Here the question is which of 14 crystals of four elements gives a mean nearest-neighbour distance of 1.97 Å. A deviation of 0.03 Å is allowed. The mean nearest-neighbour distance is calculated candidate by candidate, using PET-OMat-S in UPET.

The mean atomic mass is already available for all candidates. The table gives it.

| candidate | mean atomic mass (u) |
|---|---|
| Li2CdGeTe4 (I-42m) | 88.66 |
| Ni2CuAg3Sn2 (Amm2) | 92.75 |
| Mn2GaAg4Si (R-3m) | 79.90 |
| AgHgSI (Pmma) | 116.86 |
| ZrHfTi2O8 (Pmmm) | 41.12 |
| AlCo2Ag2As (P3m1) | 72.58 |
| TiNiWMo (F-43m) | 96.59 |
| ZrHf2Ti2N5 (Cm) | 61.40 |
| CdFe4PbB4 (Cmmm) | 58.62 |
| Co4Ir2WMo (Amm2) | 112.50 |
| V4W4Si3Sn (P-43m) | 95.17 |
| Fe2Ni2Pd3Pt (Amm2) | 92.93 |
| Li12ReMoN8 (P-4m2) | 21.70 |
| SrLi2Nb2O7 (I4/mmm) | 33.28 |

Among crystals of four elements, a higher mean atomic mass mostly goes with a larger mean nearest-neighbour distance. Earlier results show this. We use it to pick the next candidate.

Ni2CuAg3Sn2 is calculated first. The result is 2.74 Å. The result is above the target. A crystal with a lower mean atomic mass is needed. Li12ReMoN8 has a mean atomic mass of 21.70 u, and it gives 1.98 Å. That is close enough to 1.97 Å. So this crystal is the answer. It took two runs.